ZrS2 (single layer): finding the strain along a shortest lattice vector under uniaxial stress that gives a chosen electron affinity

This section determines the strain along a shortest lattice vector under uniaxial stress at which ZrS2 (single layer) attains an electron affinity of 5.098 eV, with a tolerance of 0.005 eV. All runs use HSE06 in Quantum ESPRESSO. Before these calculations, the structures were relaxed with LDA. Calculations can be run only at the settings -1.5, -0.75, 0, +0.75 and +1.5 %.

The first run, at 0 %, gives 5.107 eV. The value exceeds the target. To learn the direction, we try -1.5 %, which gives 5.173 eV.

That step took the result in the wrong direction. At +1.5 %, on the opposite side, the value is 5.082 eV. By a linear estimate, the target lies at about +0.97 %. The closest setting we can use is +0.75 %, which gives 5.095 eV. With this result the target is met within the tolerance. In total the search took four runs.

The following table gathers the runs just described. Their order is the order of execution.

| strain (%) | electron affinity (eV) |
|---|---|
| 0 | 5.107 |
| -1.5 | 5.173 |
| 1.5 | 5.082 |
| 0.75 | 5.095 |